Task: among 12 crystals that contain ruthenium, find one with a net spin moment per atom of 0.21 μB, within 0.03 μB. I compute one candidate at a time, using PBE in VASP 6.6.1. Known densities of states near the Fermi level of the candidates, from earlier calculations:

```
candidate   structure  DOS within 0.2 eV of the Fermi level (states/eV per atom)
Co3Ru           P-6m2                                                       1.21
CoCuRu2         P-6m2                                                       1.00
CoPdPtRu         Pmmm                                                       1.46
GaNi2Ru       Heusler                                                       1.44
K2RuBr3Cl3        R3m                                                       0.65
BaSrZrRuO6       Pmmm                                                       0.24
Sr2NbRuO6      P4/mmm                                                       0.25
Co2Cu4PtRu       P4mm                                                       0.76
PtRuO4           Cmmm                                                       0.58
Ba2NaRuO6       Fm-3m                                                       0.51
TiRuPb2O6        Pmm2                                                       0.36
Al4CoNi2Ru       R-3m                                                       0.47
```

My choice follows earlier results for crystals that contain ruthenium, in which the net spin moment per atom is mostly larger where the density of states near the Fermi level is higher.

Co3Ru comes first. It gives 1.13 μB.

That is above the target. Next is BaSrZrRuO6, with a lower density of states near the Fermi level of 0.24 states/eV per atom. Result: 0.20 μB.

So this is the one, and I stop here.